The aim is to find the biaxial strain in the (11-20) plane at which CdTe (wurtzite) has a strain normal to the plane of -0.86 % to within 0.20 %. Each run is a PBEsol calculation in GPAW. The accessible settings are limited to -2, -1, +1 and +2 %.

The search begins at -1 %, with a result of 1.06 %.

The value so far is too high. Since a crystal that is stretched in a plane usually gets thinner across it, the next run uses +1 %, which gives -0.98 %.

The tolerance is met, and the search concludes.